Among 8 crystals of three elements, we look for one whose minimum optical phonon frequency is 143 cm⁻¹, give or take 3 cm⁻¹, using revPBE+D3(BJ) in VASP 6.6.1 to calculate one candidate after another. Earlier calculations give the volume per atom of each candidate, as listed below.

| candidate | structure | volume per atom (Å³) |
|---|---|---|
| GaInAs2 | P-4m2 | 25.33 |
| Al2TeSe | R3m | 26.68 |
| SiGeO4 | Cmmm | 8.76 |
| Al3Sb2As | Imm2 | 26.45 |
| GaInN2 | P-4m2 | 13.48 |
| GaInP2 | P-4m2 | 22.46 |
| Ca3SnO | Pm-3m | 21.73 |
| Li2BrCl | P3m1 | 21.49 |

The search is guided by earlier results for crystals of three elements, in which a larger volume per atom usually came with a lower minimum optical phonon frequency.

For Ca3SnO, the first candidate, the result is 124 cm⁻¹. The result is too low. Aiming higher, we pick a candidate with a smaller volume per atom, namely Li2BrCl with 21.49 Å³, and obtain 55 cm⁻¹. With Li2BrCl, the result drifts away from the target instead of toward it, so factors besides volume per atom play a part. The search moves on. Since the result is too low, the search turns to SiGeO4, whose volume per atom is smaller at 8.76 Å³. Its result is 170 cm⁻¹. If the last two results are joined by a straight line, the target falls at a volume per atom of roughly 11.75 Å³. Of the remaining crystals, GaInN2 (13.48 Å³) is nearest, and it yields 141 cm⁻¹. This crystal meets the target, and the search stops here.